### Locating a target band gap among crystals of four elements

For a set of 15 crystals of four elements, a candidate with a band gap of 0.48 eV, within 0.10 eV, was sought. The calculations were performed with GPAW and r2SCAN, one candidate at a time. Prior to these calculations, all structures were relaxed at the PBE level.

The table below summarizes the mean atomic mass of the candidates, which was known prior to the search.

| candidate | structure | mean atomic mass (u) |
|---|---|---|
| ZrTi2VC4 | Pmmm | 36 |
| ScAlCu2O4 | P2/m | 33 |
| KLaHf2O6 | Fm-3m | 63 |
| ZnCd2SeS2 | P3m1 | 72 |
| ZnCdHgTe3 | P3m1 | 127 |
| LaCeTa2Se2 | P4mm | 133 |
| LaAgSeO | P3m1 | 85 |
| BaLuAl4Ge4 | P2/m | 71 |
| LiGaAsI | R3m | 70 |
| Na3VAs2Cl2 | Fmm2 | 43 |
| Al3InB2As6 | Cm | 56 |
| TiAlWMo | F-43m | 89 |
| In2BSb2P | P3m1 | 86 |
| LiSiBO4 | I-4 | 16 |
| Rb2NaFeF6 | Fm-3m | 36 |

Earlier results for crystals of four elements show that those with a higher mean atomic mass mostly have a smaller band gap. This trend was used to guide the choice of candidates.

A value of 7.20 eV was obtained for the first candidate, LiSiBO4. This result is too high, so a crystal with a higher mean atomic mass was chosen next: LaCeTa2Se2, whose mean atomic mass is 133 u. It gave 0.00 eV. According to a linear estimate, the target corresponded to a mean atomic mass of about 125 u. The next candidate was ZnCdHgTe3 (127 u), which gave 0.45 eV. This crystal is therefore the one that was sought, and the search was ended.